Matching a wanted Young's modulus within crystals of space group I-4m2

The search covers 16 crystals of space group I-4m2. Target: a Young's modulus of 174.02 GPa, within 6.00 GPa. Each candidate is calculated in turn, with SevenNet-l3i5 in SevenNet 0.13.0.

The mean nearest-neighbour distance of every candidate is known from earlier calculations. It is listed below.

| candidate | mean nearest-neighbour distance (Å) |
|---|---|
| AlCuPt2 | 2.643 |
| CdHg2Te2Se | 2.809 |
| FeCoB2 | 1.963 |
| BaCuRuAs2 | 2.638 |
| Si9Sn | 2.399 |
| YSc2Ga2N5 | 2.076 |
| Zn5Te4Se | 2.627 |
| MgGaIn2 | 3.145 |
| ScTaO4 | 2.008 |
| Si9C | 2.256 |
| Zr2TiSiO8 | 1.801 |
| HfVNiSi2 | 2.451 |
| BaCuIrAs2 | 2.663 |
| Zn5TeS4 | 2.402 |
| AlCoNiCu | 2.531 |
| Hg5Te4Se | 2.840 |

The choice is guided by earlier results for crystals of space group I-4m2. There, a larger mean nearest-neighbour distance usually means a lower Young's modulus.

1. Candidate one is CdHg2Te2Se. Result: 33.25 GPa.
2. That is too low. The next candidate has a smaller mean nearest-neighbour distance: ScTaO4, at 2.008 Å. It gives 139.72 GPa.
3. Too low. Zr2TiSiO8, with a smaller mean nearest-neighbour distance of 1.801 Å, comes next. It yields 176.34 GPa.

This is the crystal sought. The search ends.